**Determination of the biaxial strain in the (001) plane at which Sc2AlN3 (Immm) attains a target band gap**

We searched for the biaxial strain in the (001) plane that brought the band gap of Sc2AlN3 (Immm) to 0.386 eV, within 0.008 eV, using PBEsol calculations performed with the unnamed code. The grid of settings comprised -0.5, 0, +0.5 and +1 % only.

The first run, at 0 %, gave 0.404 eV. The result exceeded the target. With only one point available, the direction of change was unknown, and a further run at +0.5 % gave 0.441 eV.

The last step had moved in the wrong direction, so the next run was made on the other side, at −0.5 %. It gave 0.365 eV. The search ended without a suitable setting. The results for the neighbouring settings −0.5 % and 0 % bracketed the target of 0.386 eV, yet both lay outside the tolerance. Of the two, 0 % came closest, giving 0.404 eV, and a straight line between them reached the target at roughly −0.23 %.